## Reaching a target band gap in MgSe (rock salt) by varying the strain along [111] under uniaxial stress

The task is to find the strain along [111] under uniaxial stress that brings the band gap of MgSe (rock salt) to 2.49 eV, within 0.02 eV. Each run is an r2SCAN calculation in the unnamed code. Runs are available only at -4.5, -3, -1.5 and 0 %.

We begin at -4.5 %. The result is 2.12 eV. The first run used an extreme setting. Its value is too low. Only settings on one side remain. The next run uses -1.5 %. It gives 2.37 eV. The last two runs define a straight line. That line hits the target at roughly -0.1 %. The run at 0 %, the nearest setting, gives 2.48 eV. This falls within the tolerance. No further runs are needed.